We want to know the strain along [11-20] under uniaxial stress for which the volume per atom of Sr3MgNb2O9 (P-3m1) comes to 13.428 Å³ within 0.004 Å³. Calculations with SevenNet-l3i5, carried out in SevenNet, will tell us. You are limited to the settings -0.5, 0, +0.5 and +1 %, and no runs can be made at values in between.

A first run at 0 % gives a value of 13.370 Å³.

Since the value is too low and stretching a crystal usually gives it more volume, there is no need to test settings on the other side. The next run, at +1 %, produces 13.427 Å³.

That is close enough to the target of 13.428 Å³, and the search stops after two runs.